**The mean nearest-neighbour distance of crystals that contain niobium: a search for a target value**

The task is to find, among 9 crystals that contain niobium, a crystal with a mean nearest-neighbour distance of 2.4572 Å, give or take 0.0200 Å. Calculations with HSE06, carried out in the unnamed code, are made for one candidate after another.

Below, the candidates are listed together with their mean atomic mass, which is already known.

```
candidate      structure  mean atomic mass (u)
TiNb2GeC4           P3m1                 44.29
Nb2AlC              R-3m                 56.20
TaNbBi2O8             P2                 68.32
NbRuMo2            F-43m                 96.47
NbCr2        cubic Laves                 65.63
Li2TaNbSe6            R3                 76.16
Rb2KTa2NbO9         P3m1                 53.92
Nb4V2C3            P-3m1                 56.62
Nb3Co              Pm-3n                 84.41
```

The choice of candidates is guided by what earlier results show for crystals that contain niobium, namely that those with a higher mean atomic mass mostly have a larger mean nearest-neighbour distance. The search begins with NbRuMo2, which yields 2.7149 Å. That result is too high, so a crystal with a lower mean atomic mass comes next: Nb3Co, whose mean atomic mass is 84.41 u. It gives 2.5912 Å. A linear estimate from the last two results places the target at a mean atomic mass of roughly 71.35 u. Among those left, TaNbBi2O8, with 68.32 u, is nearest, and its result is 1.9964 Å. Drawing a straight line through the two latest results, we expect the target near a mean atomic mass of 80.79 u. The closest remaining candidate is Li2TaNbSe6 (76.16 u), which yields 2.4627 Å. This crystal is therefore the one the search was looking for.